### Mean nearest-neighbour distance of Ir (fcc) as a function of thickness of a film with (110) faces

The mean nearest-neighbour distance of Ir (fcc) was to be brought to 2.6736 Å, within 0.0050 Å, by choice of the thickness of a film with (110) faces. The runs used SevenNet-l3i5 in SevenNet. Runs were possible only at the following settings: 4.1, 8.1, 12.2 and 16.3 Å.

At 12.2 Å, the first run gave 2.6891 Å. The value was too high. With only one run, the direction was unknown, so a second run followed at 4.1 Å, giving 2.5142 Å. Since the target fell between the runs at 4.1 Å and 12.2 Å, 8.1 Å was tried next and gave 2.6769 Å. The result fell within the tolerance, and no further runs were needed.